We want the pressure that brings the density of Ti3VN4 (Pm-3m) to 5.728 g/cm³, with a tolerance of 0.010 g/cm³. To find it, we run calculations with MACE-MPA-0 in MACE at several settings. The available settings are limited to 0, 2.5, 5 and 10 GPa.

We start at 0 GPa. The result is 5.622 g/cm³. The current value is too low, and pressure raises the density. Both together point to 2.5 GPa as the next setting. Running it gives 5.675 g/cm³. A linear estimate from the last two runs puts the target at roughly 5.0 GPa. The nearest setting we can use is 5 GPa, which gives 5.724 g/cm³. That is within the tolerance of the target, so no further runs are needed.

The table below lists every run described above, in the order in which it was made.

```
pressure (GPa)  density (g/cm³)
0                         5.622
2.5                       5.675
5                         5.724
```